Finding the strain along [001] under uniaxial stress at which AlTlF4 (P4/mmm) reaches a target band gap

Problem: for AlTlF4 (P4/mmm), which strain along [001] under uniaxial stress brings the band gap to 4.192 eV within 0.006 eV? Each trial is a PBEsol calculation in VASP 6.6.1. The search is restricted to -1.5, 0, +1.5 and +3 %, since no other settings can be run.

Run 1, at +3 %, gives 4.059 eV.

An end setting was used first and its value is too low. Only one side is left to search, and 0 % comes next, with 4.151 eV.

A linear estimate gives about −1.3 %. The nearest setting that can be run is −1.5 %. It gives 4.188 eV.

This matches 4.192 eV within the tolerance, which ends the search.